The task is to find, among 12 films that contain carbon, one whose electron affinity is 5.2 eV to within 0.1 eV. Each candidate is calculated separately with LDA in Quantum ESPRESSO. The crystal structures were relaxed beforehand with PBE. For each candidate the band gap is already known from earlier calculations:

```
candidate       crystal structure                    film  band gap (eV)
HfC(110)              zinc blende                   3.6 Å          0.578
Al2CO(100)                   Ima2                   7.9 Å          0.267
SrCO3(010)                   Pnma                  10.3 Å          3.739
Rb2PdC2(11-20)              P-3m1                  10.9 Å          1.135
Li2CO3(001)                  C2/c                   5.8 Å          5.027
ZrSiC2(11-20)                 R3m                   9.9 Å          0.719
Si2GeC(11-20)                P3m1                   7.1 Å          0.313
CO2(001)                 P4_12_12                   4.2 Å          5.102
BaCO3(11-20)                  R3m                   8.1 Å          3.839
LiBC5(010)                      –  12 Å, C at the surface          0.212
SiC(110)              zinc blende         6.2 Å, H-capped          2.388
Si2CN4(100)                  Aea2                  13.8 Å          3.649
```

In films that contain carbon, as earlier results show, the electron affinity is mostly smaller where the band gap is larger. This points to which candidate to take.

Our first choice is ZrSiC2(11-20), and its electron affinity is 3.2 eV.

To bring the value up, we pick a crystal whose band gap is smaller: Al2CO(100), at 0.267 eV. The result is 4.9 eV.

The value falls short of the target, which points to a crystal with a smaller band gap. LiBC5(010) has 0.212 eV, and its calculation gives 5.2 eV.

The result for LiBC5(010), 5.2 eV, lies within the allowed range around 5.2 eV. The search took three runs.